# Electron affinity of TiO2 (Pnma) as a function of thickness of a film with (001) faces

The aim is to find the thickness of a film with (001) faces at which the electron affinity of TiO2 (Pnma) reaches 3.879 eV, within 0.003 eV. This is determined from r2SCAN calculations in VASP. Only the following settings can be computed: 4.5, 9, 13.5 and 18 Å.

The initial run is at 4.5 Å. It gives 4.101 eV. The first run used the setting at one end of the range. Its value was too high. Only settings on one side are left, so 13.5 Å is next. It gives 3.880 eV. This is within the tolerance, and the search ends here.